The search covers 10 crystals that contain arsenic, of which one with a bulk modulus of 94 GPa, to within 3 GPa, is required. Each candidate is calculated individually with PBEsol in VASP.

Earlier calculations provide the mean nearest-neighbour distance for every candidate, as given in the following table.

```
candidate	structure	mean nearest-neighbour distance (Å)
Ga2InAs2P	I-4m2	2.45
Ga4As3P	P-43m	2.40
Ga2SbAsN2	P3m1	2.14
CaYAsS	P4/mmm	2.85
AlGa4Sb2As3	R3m	2.50
CdSiAsP	I2_12_12_1	2.36
Al2In3As4N	R3m	2.41
Al5AsP4	I-4	2.38
LuAsO4	I4_1/amd	1.79
RuAsS	P2_1/c	2.33
```

For crystals that contain arsenic, earlier results suggest that a larger mean nearest-neighbour distance usually accompanies a lower bulk modulus, and the candidates are chosen with this in mind.

1. The first calculation, for CdSiAsP, gives a bulk modulus of 75 GPa.
2. Since the value falls short of the target, the next candidate should have a smaller mean nearest-neighbour distance. The choice falls on Ga2SbAsN2 (2.14 Å), which gives 90 GPa.
3. Being too low, this value points to a crystal with a smaller mean nearest-neighbour distance. LuAsO4, with 1.79 Å, is calculated next and gives 147 GPa.

The search concluded without a result after three runs. Taken together with the guiding criterion, the computed values indicate a mean nearest-neighbour distance between 1.79 Å and 2.14 Å for the sought crystal, but no untried candidate lies within that range. Of the crystals studied, Ga2SbAsN2 came nearest, with 90 GPa.